InS (R-3m): the number of layers that gives a band gap of 1.500 eV within 0.040 eV is sought. Each run uses rVV10 in VASP 6.6.1. We can compute at 1, 2, 3 and 4 layers, and at no setting in between.

First run at 2 layers gives 1.012 eV. Result too low, direction unknown. At 1 layer: 1.496 eV. This is within tolerance of the target, so the search ends.